### Search over strain along [0001] under uniaxial stress for the target mean nearest-neighbour distance of CaLa2HfZn4 (R-3m)

We looked for the strain along [0001] under uniaxial stress at which the mean nearest-neighbour distance of CaLa2HfZn4 (R-3m) comes to 3.046 Å, allowing a tolerance of 0.002 Å. Each run used PBE in SIESTA 5.4.2. Calculations are available only at the following settings: -1, 0, +1 and +2 %.

A first calculation at 0 % yields 3.029 Å.
The value so far is too low. Since stretching a crystal usually moves its atoms apart, the next setting to try is +1 %, which gives 3.045 Å.
That is close enough to the target of 3.046 Å, and the search ends.